Calculations with AM05 in VASP were used to find the share of N replaced by C at which TiN (rock salt) attains a volume per atom of 9.40 Å³, within 0.03 Å³. Results can be obtained at 0, 25, 50, 75 and 100 %, and at no other settings.

A first run was made at 50 % and gave 9.55 Å³. The result exceeds the target. Since one run cannot indicate the direction, a further run was made at 75 %, which yielded 9.70 Å³.

A linear estimate from the last two runs places the target near 25 %. The run was made at 25 %, the closest setting available, and gave 9.40 Å³. This lies within the tolerance, and the search was ended after three runs.